Question: at which pressure does the change in volume per atom of SiO2 (I4/mmm) reach −3.48 %, within 0.40 %? Calculations with PBEsol in Quantum ESPRESSO 7.5 answer it. Runs are possible only at 3, 6, 9 and 12 GPa.

Starting at 3 GPa, the calculation returns −2.20 %. The first run sits at an end of the available range, and its value is too high. This leaves settings on one side only. The next run uses 9 GPa and gives −6.12 %. A linear estimate places the target at about 5.0 GPa. Since 6 GPa is the nearest available setting, the next run uses it and gives −4.22 %. No setting reaches −3.48 % within the tolerance. 3 GPa and 6 GPa are neighbours, and their results bracket the target, but neither lies within the tolerance. The closest is 6 GPa, with −4.22 %. A straight line between the two results reaches −3.48 % at about 4.9 GPa.